### A beginner's guide to choosing among crystals that contain selenium by minimum direct gap

The task is to pick, from 12 crystals that contain selenium, the one whose minimum direct gap is 0.690 eV within 0.030 eV. We work through the candidates one by one, using PBE+D3(BJ) in VASP. The structures used here were relaxed beforehand with PBEsol, another method. For every candidate, the mean atomic mass is already known. The table lists it.

| candidate | mean atomic mass (u) |
|---|---|
| CdSe (zinc blende) | 95.7 |
| Sn2SeS3 (Imm2) | 68.8 |
| LiAgSe3C (Cc) | 60.6 |
| Zn3Hg2SeS4 (R3m) | 80.5 |
| ZnCdTeSe (Pmm2) | 96.1 |
| Ba2InSbSe5 (Cmc2_1) | 100.7 |
| ZnCd2SeS2 (Imm2) | 72.2 |
| Zn5Se4S (R3m) | 67.5 |
| Cu2HgSiSe4 (I-4) | 84.0 |
| Cd3Te2Se (I-4m2) | 111.9 |
| Ag3AsSe3 (R3c) | 90.8 |
| RbSeCF3 (P2_1/c) | 38.9 |

For crystals that contain selenium, earlier results suggest that a higher mean atomic mass usually goes with a smaller minimum direct gap. This helps us decide which candidate to try.

Starting with Ag3AsSe3, we get a minimum direct gap of 0.950 eV.

We are above the target, so we go to ZnCdTeSe, whose mean atomic mass of 96.1 u is higher. This gives 0.671 eV.

We are now close enough to the target of 0.690 eV, and this crystal is the one we wanted.